Candidates: 12 crystals that contain copper. Wanted: a density of 9.1 g/cm³, tolerance 0.3 g/cm³. The density is computed candidate by candidate with AM05 in SIESTA 5.4.2. Each candidate's mean atomic mass is known in advance:

| candidate | structure | mean atomic mass (u) |
|---|---|---|
| Sc4CuAu3 | Im-3m | 104 |
| ZnAl4Cu | I422 | 39 |
| CuPbO2 | P4/mmm | 76 |
| Cu2HgSiTe4 | I-42m | 108 |
| MgCu2O3 | Pmmn | 33 |
| CuPt | R-3m | 129 |
| TiCu6W | Pmm2 | 77 |
| HfInCu2 | Heusler | 105 |
| CsCu2Br3 | Cmcm | 83 |
| GaCu6Sb | Pmm2 | 72 |
| NaCu4S4 | P-3m1 | 45 |
| Cu2Te | antifluorite | 85 |

For crystals that contain copper, earlier results link mean atomic mass and density. A higher mean atomic mass mostly means a higher density. The next candidate is chosen on that basis.

TiCu6W is calculated first. It gives 10.4 g/cm³. The result is above the target. GaCu6Sb has a lower mean atomic mass (72 u) and is tried next. It gives 9.0 g/cm³. This is the crystal the search was for. The search ends.